At which strain along [010] under uniaxial stress does the transverse strain of Co2NiPtSi4 (Pm) reach −1.098 %, within 0.100 %? I answer this with SevenNet-l3i5 calculations in SevenNet 0.13.0. The workflow only runs at a fixed set of settings, so I can choose among -2.4, -1.2, +1.2 and +2.4 % and no other values.

My first run is at +1.2 % and gives −0.550 %.

The value so far is too high. Since a crystal that is stretched in one direction usually shrinks across it, I moved to +2.4 %, which gave −1.081 %.

The value is within the tolerance, which completes the search in two runs.